Which of the crystals that contain magnesium has the wanted band gap?

This search goes through 10 crystals that contain magnesium, calculating one band gap at a time with PBEsol in GPAW 26.7.0, until one comes within 0.1 eV of 2.6 eV.

The table below lists the mean atomic mass of each candidate, which is already known.

| candidate | mean atomic mass (u) |
|---|---|
| MgZrAlRu (F-43m) | 61 |
| MgCu2SeS2 (P3m1) | 49 |
| Mg3BiAs (C2/m) | 71 |
| Mg2Hg4Te3Se3 (P3m1) | 123 |
| Mg3TeC (Pm-3m) | 43 |
| Mg4GaRe (F-43m) | 59 |
| Mg4GaSb (R-3m) | 48 |
| MgCd2S3 (Pmn2_1) | 58 |
| MgMoH2O5 (P-1) | 22 |
| Mg2HfTiO6 (Pmm2) | 37 |

The choice of candidate is guided by earlier results for crystals that contain magnesium, in which a higher mean atomic mass mostly came with a smaller band gap.

A first calculation for Mg2Hg4Te3Se3 gives 0.0 eV.

That is too low. Moving to a lower mean atomic mass, we take Mg3BiAs, whose mean atomic mass is 71 u. Its result is 0.2 eV.

Since the result is below the target, we look for a lower mean atomic mass. MgMoH2O5, at 22 u, gives 4.0 eV.

Since the result is above the target, we look for a higher mean atomic mass. MgCu2SeS2, at 49 u, gives 0.0 eV.

Drawing a straight line through the previous two points, the target should be near a mean atomic mass of 31 u. The nearest remaining candidate is Mg2HfTiO6, at 37 u, which gives 2.6 eV.

Since this is close enough to 2.6 eV, we have found the crystal and stop here after five runs.